Tuning the electron affinity of MgBe2As2 (P-3m1) by thickness of a film with (11-20) faces

The task is to determine the thickness of a film with (11-20) faces that brings the electron affinity of MgBe2As2 (P-3m1) to 3.82 eV, allowing a deviation of 0.01 eV. Each run is a PBEsol calculation in the unnamed code. Consider only 3.8, 7.5, 11.3 and 15.1 Å, since runs at any other setting are not possible here.

Start with 7.5 Å. The result is 3.78 eV.

The value is below the target, and a single point gives no direction. We therefore try 3.8 Å, which gives 3.57 eV.

Since the step increased the distance to the target, the next setting is 11.3 Å, on the opposite side. It yields 3.81 eV.

The value is accepted. In total, three runs were made.